This entry records a search for the share of Zn replaced by Mg at which Zn3HgSe2S2 (Cm) has a volume per atom of 25.3 Å³, to within 0.1 Å³. All runs use PBE in VASP. Only the settings 0, 33.3, 50, 83.3 and 100 % were available for the calculations.

The series began at 100 %, with a result of 25.8 Å³.

Because the first run was made at the extreme setting and its result was too high, the search can proceed in one direction only. The run at 83.3 % followed and gave 25.4 Å³.

This result falls within the accepted tolerance around the target of 25.3 Å³. No further setting was tested.